## Which of the crystals that contain magnesium came closest to the wanted minimum direct gap

In this example we had 11 crystals that contain magnesium and wanted to find one with a minimum direct gap of 5.48 eV, within 0.20 eV. We calculated the minimum direct gap with PBEsol in GPAW, one candidate at a time. The structures used here came from an earlier relaxation with PBE.

The mean atomic mass of each candidate was known beforehand and is listed below.

```
candidate   structure  mean atomic mass (u)
Mg3CdS4          P3m1                  39.2
MgSiN2            R3m                  20.1
MgCd2Te2Se       P3m1                  97.2
MgHgW2O8           P2                  60.0
Na2MgSnSe4       C2/m                  63.1
Mg2SeS          P-4m2                  39.9
Ba2MgTeO6       Fm-3m                  52.3
LiMgF3           Cmcm                  17.6
YMg2VO6            Cc                  28.4
MgCO3            R-3c                  16.9
MgCd2Te3         P3m1                 105.3
```

Among crystals that contain magnesium, a higher mean atomic mass had mostly gone together with a smaller minimum direct gap in earlier results. This pattern helped us decide which candidate to try.

1. As the first candidate we took Mg2SeS. The result was 2.61 eV.
2. The result was below the target. We therefore picked MgCO3, with a lower mean atomic mass of 16.9 u, and got 5.57 eV.

MgCO3 met the target with 5.57 eV. This took two runs in total.